Task: find the pressure at which the volume per atom of C (diamond) reached 5.51 Å³, within 0.01 Å³. Calculations were run with r2SCAN in GPAW. The runs were limited to 0, 3, 6, 9 and 12 GPa. No other settings were possible.

The series began at 0 GPa, with a result of 5.62 Å³. So far the result was too high. It is known that pressure lowers the volume per atom. On that basis 6 GPa was chosen next. It gave 5.55 Å³.

The last two results, joined by a straight line, put the target near 9.4 GPa. The next run was at 9 GPa, the closest available, and gave 5.52 Å³. This result was close enough to the target of 5.51 Å³, within the tolerance, and the search was finished.